# A target density among crystals that contain tantalum

This section searches 16 crystals that contain tantalum for one with a density of 6.02 g/cm³, to within 0.40 g/cm³. Candidates are calculated one at a time with LDA in VASP 6.6.1.

The table below lists the candidates together with their mean atomic mass, which is already known.

| candidate | mean atomic mass (u) |
|---|---|
| TaRhRu2 (P4/mmm) | 121.50 |
| TaCo12Mo3 (R-3m) | 73.50 |
| Ta5Mo3 (R32) | 149.07 |
| Ta3VSe10 (Pm) | 98.82 |
| TaNbW2S8 (Pmm2) | 74.83 |
| TaCu5 (R-3c) | 83.11 |
| Na2TaNbO6 (Amm2) | 41.58 |
| Ta3WC4 (Cmmm) | 96.84 |
| Ta3AlCo8 (P3m1) | 86.77 |
| LiTaO3 (cubic perovskite) | 47.18 |
| Lu2TaN3O (Immm) | 84.13 |
| TiTaAl4 (Amm2) | 56.12 |
| TaVC (P3m1) | 81.30 |
| TaNbAsP (Imm2) | 94.94 |
| Ta2Nb2SiC3 (R3m) | 76.48 |
| Li2TaNbO6 (Amm2) | 38.37 |

Earlier results suggest a useful rule for crystals that contain tantalum: where the mean atomic mass is higher, the density is mostly higher as well. The search followed this rule in choosing candidates. As a starting point, TaRhRu2 is calculated, giving a density of 14.36 g/cm³. With the result too high, TiTaAl4 is chosen next for its lower mean atomic mass of 56.12 u. It gives 6.08 g/cm³. This value meets the target within the tolerance, so this crystal is the one being looked for.